Which of 15 bismuth-doped crystals that contain sulfur has a substitution energy of 5.326 eV, within 0.200 eV? The substitution energy is calculated for one candidate at a time with rev-vdW-DF2 in VASP.

The table below gives the change in volume per atom of each candidate, taken from earlier calculations.

| candidate | crystal structure | defect | change in volume (%) |
|---|---|---|---|
| GeSnTeS | R3m | Bi-doped, cell of 28 atoms | 1.716 |
| W2Mo2Te3S5 | P3m1 | Bi-doped, cell of 36 atoms | 0.069 |
| Zr2HfS6 | P-3m1 | Bi-doped, cell of 36 atoms | 1.445 |
| TaMoSe2S2 | P-6m2 | Bi-doped, cell of 24 atoms | 4.449 |
| SnSeS | P3m1 | Bi-doped, cell of 24 atoms | 0.864 |
| W4SeS7 | P3m1 | Bi-doped, cell of 36 atoms | 2.360 |
| TaWSe3S | P3m1 | Bi-doped, cell of 24 atoms | 3.091 |
| SnTeS | P3m1 | Bi-doped, cell of 24 atoms | 2.041 |
| TiS2 | CdI2 type | Bi-doped, +1% biaxial strain in the (0001) plane, cell of 27 atoms | 1.521 |
| WMo3S8 | Imm2 | Bi-doped, cell of 24 atoms | 5.320 |
| NbWTeS3 | P3m1 | Bi-doped, +0.8% biaxial strain in the (0001) plane, cell of 24 atoms | 0.193 |
| ZrMoS4 | P-6m2 | Bi-doped, cell of 24 atoms | 5.896 |
| ZrTiSeS3 | P3m1 | Bi-doped, cell of 24 atoms | 0.380 |
| NbWMo2S8 | Pmm2 | Bi-doped, cell of 24 atoms | 4.132 |
| Al4TeSe2S | P3m1 | Bi-doped, cell of 32 atoms | 2.425 |

Earlier results on bismuth-doped crystals that contain sulfur give a trend. Where the change in volume per atom is larger, the substitution energy is mostly higher. The choice of candidate follows it.

The first candidate is Bi-doped WMo3S8. Its substitution energy comes out at 6.437 eV.

Since this exceeds the target, the search moves to a smaller change in volume per atom. Bi-doped NbWMo2S8 has 4.132 % and gives 2.331 eV.

A linear estimate from the last two results gives a change in volume per atom of about 4.999 %. The nearest remaining candidate is Bi-doped TaMoSe2S2, with 4.449 %. Its result is 4.633 eV.

After three runs, the search stops here. The wanted crystal should have a change in volume per atom from 4.449 % to 5.320 %. This follows from the results so far and the search rule. No remaining candidate lies in that window. The closest result was for Bi-doped TaMoSe2S2, with 4.633 eV.